Tuning the maximum zone-centre vibration frequency of InP (zinc blende) by share of In replaced by Ga

The aim is to find the share of In replaced by Ga that brings the maximum zone-centre vibration frequency of InP (zinc blende) to 305.83 cm⁻¹, to within 2.00 cm⁻¹. Each run is a calculation with PBE in VASP. Calculations are available only at 0, 25, 50, 75 and 100 %.

The search begins at 75 %, which gives 347.25 cm⁻¹. The value is too high, and a single run does not tell which direction to take, so a second run follows at 50 %, giving 330.66 cm⁻¹.

The last step helped but fell short, so 25 %, further on, comes next. It yields 316.72 cm⁻¹. A straight line through the last two runs reaches the target at about 5 %. The nearest available setting is 0 %, which gives 305.73 cm⁻¹. The target is reached within the tolerance, and the search finishes here.